The task is to find the pressure at which CoSbO3 (P4mm) has a density of 7.248 g/cm³, to within 0.020 g/cm³. I use PBEsol in Quantum ESPRESSO for the runs. The workflow only runs at a fixed set of settings, so I can choose among 0, 3, 6 and 9 GPa and no other values.

The first run, at 0 GPa, gives 6.962 g/cm³. At this point the result was too low. It is known that pressure raises the density, so the next run used 3 GPa and gave 7.116 g/cm³.

From the last two runs, a linear estimate gives roughly 5.6 GPa. I use 6 GPa, as close as the settings allow, and get 7.256 g/cm³. That is within the tolerance, so the search stops here.